Out of 10 crystals that contain molybdenum, one is sought whose Fermi velocity equals 4.223 ×10⁵ m/s within 0.100 ×10⁵ m/s. The Fermi velocity is computed candidate by candidate with TPSS in VASP 6.6.1. Before these calculations, all structures had been relaxed with PBEsol.

The following table gives the known mean atomic mass of each candidate.

```
candidate,mean atomic mass (u)
TaNbMo2 (P2/m),116.4
TaMo (R-3m),138.4
NbVMo2 (P2/m),83.9
TiNbMo2 (P2/m),83.2
NbWMo2 (P2/m),117.2
Ti2RuMo (P4/mmm),73.2
WMo (Cmmm),139.9
NbMoN2 (P-6m2),54.2
TiMo (R-3m),71.9
HfMoCN (P3m1),75.1
```

Earlier results for crystals that contain molybdenum show that a higher mean atomic mass mostly goes with a higher Fermi velocity. This trend guides the choice of candidates.

1. The first candidate is NbWMo2. Its Fermi velocity comes out as 7.417 ×10⁵ m/s.
2. The result is above the target. Moving to a lower mean atomic mass leads to NbMoN2, whose mean atomic mass is 54.2 u. The calculation gives 3.909 ×10⁵ m/s.
3. The target lies above this value. The next crystal should have a higher mean atomic mass, and TiMo, at 71.9 u, is chosen. Its result is 4.179 ×10⁵ m/s.

This is the crystal that was looked for. No further candidate needs to be examined.